At what biaxial strain in the (0001) plane does the in-plane stress of ZnCdSn2O6 (R3) come to -3.147 GPa, within a tolerance of 0.300 GPa? This is settled by calculations at the PBE level in VASP. Calculations are, however, available only at -1, -0.5, +0.5 and +1 %, so the answer must be drawn from these settings alone.

At +0.5 %, the calculation yields 1.526 GPa.

-1 % is the setting taken next. The reasoning is straightforward: the value is at present too high, and more stretching needs more tensile stress. At -1 % the calculation gives -3.069 GPa.

This agrees with the target of -3.147 GPa to within the tolerance, and the search ends after two runs.